Screening of crystals of space group Pmm2 for a wanted density

The search concerns 9 crystals of space group Pmm2, of which one with a density of 2.58 g/cm³ (within 0.20 g/cm³) is wanted. Each density is calculated separately with PET-OMAD-S in UPET 0.3.1. Values of the mean atomic mass are known for all candidates and are summarised below.

| candidate | mean atomic mass (u) |
|---|---|
| BaSrTi2O6 | 42 |
| AlGa2InSb4 | 96 |
| HfSnPb2O6 | 81 |
| Na2Mg2TeC | 39 |
| HfNb2MoAs4 | 95 |
| Zn3CdCu4Ag4 | 83 |
| Zn3Pt3Sb2 | 128 |
| TiTaGe2 | 94 |
| InSbAsP | 86 |

Earlier results for crystals of space group Pmm2 indicate that a higher mean atomic mass mostly comes with a higher density, and the candidates are chosen with this in mind. The first candidate is Zn3Pt3Sb2, for which a density of 12.60 g/cm³ is obtained. The result exceeds the target, and a candidate with a lower mean atomic mass is therefore chosen, namely BaSrTi2O6 (42 u). It yields 5.65 g/cm³. Since the target has been exceeded, Na2Mg2TeC is chosen for its lower mean atomic mass of 39 u, and it gives 2.71 g/cm³. The crystal sought is thus found after three runs.